At which biaxial strain in the (001) plane does the density of ZrHfTi2Si4 (Pm) come to 6.09 g/cm³, within 0.01 g/cm³? This is answered with calculations in VASP, using PBEsol. We can run calculations at the following settings only: 0, +1.2, +2.4 and +3.6 %.

The search starts at 0 %. The result is 6.27 g/cm³. The current value is too high. From physics, stretching a crystal usually lowers its density. The search therefore moves to +1.2 %. This run gives 6.18 g/cm³. The last two runs define a straight line. That line meets the target at about +2.4 %. The next run is at the nearest available setting, +2.4 %, and gives 6.09 g/cm³. This value is close enough to 6.09 g/cm³. The search ends after three runs.